The question was which pressure brings the maximum zone-centre phonon frequency without LO shift of LiZnP (half-Heusler) to 459.52 cm⁻¹, give or take 4.00 cm⁻¹. I answered it with PBEsol runs in VASP. The calculations can only be done at 0, 4, 8 and 12 GPa, so those are the values to pick from.

At 4 GPa, the result was 409.37 cm⁻¹.

That is too low. One run doesn't tell which way to go, so I ran a second one at 12 GPa. It gave 457.03 cm⁻¹. This lies within the tolerance of the target. The search took two runs.